We have been determining, by calculation with PET-OMAD-S in UPET, which pressure gives NaTlO2 (R-3m) a lattice parameter c of 16.2086 Å to within 0.0200 Å. Only the settings 0, 1.5, 3 and 4.5 GPa were available for runs, and no values between them have been computed.

We began at 0 GPa and obtained 16.5120 Å.

Since pressure usually shortens the lattice parameters, and the value found so far was too high, the search shifted to 1.5 GPa, where the result was 16.3505 Å.

From a linear estimate based on the last two runs we expected the target at about 2.8 GPa, so we ran at 3 GPa, the closest setting available, and obtained 16.1948 Å.

That is close enough to the target of 16.2086 Å, and no further runs were needed.